This search looks through 12 crystals of space group R-3m that contain bromine for a maximum zone-centre phonon frequency without LO shift of 281 cm⁻¹, within 10 cm⁻¹. I ran PET-MAD-S 1.6 calculations in UPET for one candidate after another.

Earlier calculations provide the mean nearest-neighbour distance for all candidates. I list them here.

| candidate | mean nearest-neighbour distance (Å) |
|---|---|
| SrMgBr4 | 2.83 |
| Tl2BrCl | 3.25 |
| Sr2PBr | 3.09 |
| Cs3RbI2Br2 | 3.68 |
| Ga2SbBr | 2.88 |
| Al4Br7 | 2.54 |
| Ga4Br7 | 2.57 |
| NaBrF2 | 2.02 |
| CuBiBr4 | 2.56 |
| Ag4AsBr | 2.66 |
| Cs2BrF | 3.21 |
| Pb2BrN | 2.77 |

Earlier results for crystals of space group R-3m that contain bromine show that those with a larger mean nearest-neighbour distance mostly have a lower maximum zone-centre phonon frequency without LO shift. I use this to guide the choice.

I began with Cs2BrF, whose maximum zone-centre phonon frequency without LO shift I calculated as 155 cm⁻¹. The result is below the target. Next came Pb2BrN, with a smaller mean nearest-neighbour distance of 2.77 Å, which gave 356 cm⁻¹. Linear estimate: mean nearest-neighbour distance of about 2.93 Å. Nearest remaining candidate: Ga2SbBr, 2.88 Å. Result: 148 cm⁻¹. The two latest results, joined by a straight line, point to a mean nearest-neighbour distance of roughly 2.81 Å. I chose SrMgBr4, whose mean nearest-neighbour distance of 2.83 Å is closest, and got 278 cm⁻¹. That matches the target of 281 cm⁻¹ within the tolerance, so this is the crystal I was after.